We search 14 crystals of space group I4/mmm for one with a longitudinal speed of sound of 4.574 km/s, within 0.200 km/s, and calculate each candidate in turn with PET-OMat-S in UPET. Below, each candidate comes with its known mean atomic mass.

```
candidate    mean atomic mass (u)
Co3Ni2Si10                     38
ZrHf3N4                        85
Mn4Pt5                        133
Nb4Sn3                        104
HfAl3                          65
Li2In5Ag                       87
Nb5W2                         119
Nb3CN2                         53
Zr4HfTi2WN8                    58
TiCr2Ga5                       63
Ru6W                          113
Fe2NiPt5                      143
LiHf2                         121
Ag5Au4                        147
```

Earlier results for crystals of space group I4/mmm show that those with a higher mean atomic mass mostly have a lower longitudinal speed of sound. We use this to guide the choice.

For ZrHf3N4, the first candidate, we get 5.978 km/s. Since the value is too high, we try Nb5W2, which has a higher mean atomic mass (119 u). It gives 4.605 km/s. This crystal meets the target of 4.574 km/s, so the search ends after two runs.